**Tuning of CoPd3Si2Ge2 (Pm) toward a target density by means of the pressure**

The aim is to identify the pressure for which the density of CoPd3Si2Ge2 (Pm) equals 8.39 g/cm³ to within 0.02 g/cm³. This is addressed by calculations with GPAW at the r2SCAN level. Runs are possible at 0, 3, 6 and 9 GPa only, and no other settings were considered.

The first calculation, at 0 GPa, gives 8.23 g/cm³. Because pressure raises the density, and the current value is too low, the search was moved to 3 GPa. There, 8.38 g/cm³ was obtained. This is within the tolerance of the target, 8.39 g/cm³, and the search was ended after two runs.